# Search of crystals of three elements for a crystal of given effective electron mass

Which of 9 crystals of three elements has an effective electron mass of 0.19 mₑ, within 0.02 mₑ? I calculate the effective electron mass one candidate at a time with mBJ in VASP 6.6.1. Structures had been relaxed with HSE06 prior to these runs.

Earlier calculations supply the following band gaps for the candidates.

| candidate | band gap (eV) |
|---|---|
| LiScO2 (R-3m) | 5.61 |
| ZnSiN2 (Pna2_1) | 4.42 |
| Cd6SeS5 (P-62m) | 1.88 |
| Na3AsSe4 (I-43m) | 1.57 |
| GePbTe2 (Pm) | 0.92 |
| SrSnO3 (Imma) | 3.45 |
| B2SbAs (P-4m2) | 0.98 |
| Ga2GeS (I-42d) | 1.55 |
| SrZnO2 (Cmcm) | 3.88 |

I rely on a trend from earlier results for crystals of three elements: those whose band gap is larger mostly have an effective electron mass that is larger.

1. First, Na3AsSe4: 0.62 mₑ.
2. Too high. I pick GePbTe2, with a smaller band gap of 0.92 eV, and get 0.20 mₑ.

This is the crystal I was looking for, so the search ends here.